The question addressed here is what biaxial strain in the (0001) plane gives Ga2TeSe (P6_3mc) a volume per atom of 27.857 Å³, allowing a deviation of 0.100 Å³. It is answered by calculations with PBE+D3(BJ) in GPAW. The setting may take the values -3, -1.5, 0, +1.5 and +3 % and no others.

The search begins at 0 %, where the result is 27.292 Å³. The result up to this point is too low. Given that stretching a crystal usually gives it more volume, the setting +3 % is taken next, and it gives 28.405 Å³. The last two runs, joined by a straight line, point to approximately +1.5 %. At +1.5 %, the closest available setting, the value is 27.855 Å³. This result is close enough to the target, within the stated tolerance, and the search ends at this point.